Which of 11 crystals that contain cobalt has a density of 2.24 g/cm³, within 0.20 g/cm³? To find out, I calculated the density of the candidates one at a time with PBEsol in VASP.

Below is the mean atomic mass of every candidate, which did not need to be calculated:

| candidate | mean atomic mass (u) |
|---|---|
| Fe3CoB2 (Fmm2) | 41.3 |
| KMg9Co2 (P6/mmm) | 31.3 |
| Fe3Co4Ni (P-6m2) | 57.7 |
| CoNiPtSi6 (P3m1) | 53.5 |
| LaYCo2Si2 (P4mm) | 67.0 |
| NbAlCoPt (Pmmm) | 93.5 |
| Al5CoNi2CuIr (Pm) | 56.7 |
| Mn4Co8Pb3Sb (Pm-3m) | 89.7 |
| CoNi2Cu (R-3m) | 60.0 |
| Co3PdSi2Ge2 (Pm) | 60.6 |
| CoWMo2 (C2/m) | 108.7 |

Among crystals that contain cobalt, a higher mean atomic mass has mostly gone together with a higher density in earlier results, and this guided the search. I began with CoNi2Cu, whose density came out as 9.40 g/cm³. Since this exceeds the target, I turned to a crystal with a lower mean atomic mass, namely KMg9Co2 (31.3 u), and obtained 2.22 g/cm³. This is the crystal sought. The search took two runs in total.